Which of 14 sheets that contain niobium had a work function of 5.96 eV, within 0.08 eV? We calculated one candidate after another with PBE+D3(BJ) in GPAW 26.7.0. From earlier calculations, the candidates had the following values of mean nearest-neighbour distance:

| candidate | form | mean nearest-neighbour distance (Å) |
|---|---|---|
| YNbSe4 | single layer | 2.6321 |
| ScNbSe4 | 2 layers | 2.5945 |
| NbWO4 | 2 layers | 2.0349 |
| NbSnS4 | single layer | 2.4972 |
| NbWMoS6 | single layer | 2.4151 |
| TaNbPdS6 | single layer | 2.4068 |
| ScNbS4 | single layer | 2.4631 |
| NbW2S6 | 2 layers | 2.4125 |
| NbVSe4 | single layer | 2.5232 |
| HfNbS4 | 3 layers | 2.4872 |
| NbWTe4 | 4 layers | 2.7549 |
| NbMoSe4 | single layer | 2.5513 |
| HfNb3S8 | single layer | 2.4828 |
| TaNbO4 | single layer | 2.0255 |

For sheets that contain niobium, a larger mean nearest-neighbour distance had mostly come with a smaller work function in earlier results, so the search followed that trend.

1. For the first candidate, NbWTe4, the work function came out as 4.78 eV.
2. Too low: the next choice was TaNbPdS6, whose mean nearest-neighbour distance was smaller at 2.4068 Å. The result was 5.60 eV.
3. Since the result was too low, we chose NbWO4, with a smaller mean nearest-neighbour distance of 2.0349 Å. It gave 7.20 eV.

The search closed after three runs without a result. Judged by the values obtained and the rule guiding the search, the mean nearest-neighbour distance sought lay between 2.0349 Å and 2.4068 Å. None of the candidates not yet computed fell within those limits. The closest value was 5.60 eV, for TaNbPdS6.